Selecting from crystals that contain magnesium by maximum zone-centre phonon frequency without LO shift

Which of 9 crystals that contain magnesium has a maximum zone-centre phonon frequency without LO shift of 516 cm⁻¹, within 20 cm⁻¹? The maximum zone-centre phonon frequency without LO shift is calculated for one candidate at a time with TPSS in VASP. Known values of mean nearest-neighbour distance, from earlier calculations, are collected in the table below for all candidates.

```
candidate     structure  mean nearest-neighbour distance (Å)
Mg2Sn      antifluorite                               2.9362
Mg2Si      antifluorite                               2.7521
KYMgN2            P-4m2                               2.4248
Mg2Ge      antifluorite                               2.7641
MgAgSn     half-Heusler                               2.8148
MgAg          CsCl type                               2.8685
MgAlSe2I           P2/m                               2.6119
Mg4HfN4           P-43m                               2.1127
Mg4ZrN4           P-43m                               2.1138
```

Among crystals that contain magnesium, a larger mean nearest-neighbour distance has mostly gone with a lower maximum zone-centre phonon frequency without LO shift in earlier results, and the search uses this as a guide.

First comes Mg4ZrN4, whose maximum zone-centre phonon frequency without LO shift comes out as 654 cm⁻¹. For KYMgN2, chosen for its larger mean nearest-neighbour distance of 2.4248 Å after a result that was too high, the calculation gives 507 cm⁻¹. Since the result falls within the tolerance of the target, this crystal is the answer and the search ends.